# Matching a target longitudinal speed of sound within a set of crystals of three elements

Out of 13 crystals of three elements, which one has a longitudinal speed of sound of 4.823 km/s, to within 0.200 km/s? I calculated the candidates one by one with PET-MAD-S 1.6 in UPET. For each candidate we already have the mean nearest-neighbour distance from earlier calculations:

```
candidate	mean nearest-neighbour distance (Å)
Nb2WMo (Cmmm)	2.7870
Zr7C3N4 (R-3m)	2.2973
SrZnF4 (Cmc2_1)	2.0723
KNa3Au8 (P3m1)	2.9354
MoSiAs (P4/nmm)	2.5472
BaCuTe2 (P4/nmm)	2.8253
SiSn2N4 (P2_1/m)	1.8609
Ca2AgSb (Heusler)	3.2663
Ge3SnS4 (C2/m)	2.6037
Sn3Se2S (Immm)	2.9559
Si4GeSn3 (Pm)	2.4758
Si4GeC5 (I-4)	1.8957
In2TeS (Pmn2_1)	2.6284
```

Earlier results show that, for crystals of three elements, those with a larger mean nearest-neighbour distance mostly have a lower longitudinal speed of sound. The choice of candidates follows this.

1. First up is Zr7C3N4, and its longitudinal speed of sound is 7.748 km/s.
2. Too high, so the next choice is BaCuTe2, whose mean nearest-neighbour distance is larger at 2.8253 Å. The result is 3.001 km/s.
3. Drawing a straight line through the last two points, the target corresponds to a mean nearest-neighbour distance near 2.6226 Å. The nearest remaining crystal is In2TeS (2.6284 Å), which gives 2.949 km/s.
4. With In2TeS the value went the wrong way, contrary to the expected trend. The mean nearest-neighbour distance clearly does not determine everything. Since the result is too low, I moved to a crystal with a smaller mean nearest-neighbour distance, namely Si4GeSn3 (2.4758 Å), which gives 4.923 km/s.

So this is the one, and the search ends after four runs.